**Searching crystals of space group C2/m for a chosen density**

Among 10 crystals of space group C2/m, we look for one with a density of 5.667 g/cm³, within 0.100 g/cm³. The density is calculated with PBE using the unnamed plane-wave code, for one candidate after another. We start from the mean atomic mass, which is known for all candidates. It is listed here:

| candidate | mean atomic mass (u) |
|---|---|
| Zn6CdO7 | 44.0 |
| Sr4AlSbO8 | 44.8 |
| HfNb2WO8 | 56.3 |
| Al2GaIn3N6 | 46.0 |
| SnO2 | 50.2 |
| TiW2 | 138.5 |
| Ge2Sn | 88.0 |
| TiNb2N3 | 45.9 |
| Y2O3 | 45.2 |
| NaCrO2 | 26.7 |

Since earlier results for crystals of space group C2/m show that a higher mean atomic mass mostly goes with a higher density, we can use the mean atomic mass to guide the choice. The search starts with Y2O3, which gives 5.366 g/cm³. Below the target: a higher mean atomic mass is needed, and SnO2, at 50.2 u, gives 5.734 g/cm³. Since the result lies within the tolerance of the target, this is the crystal we were searching for.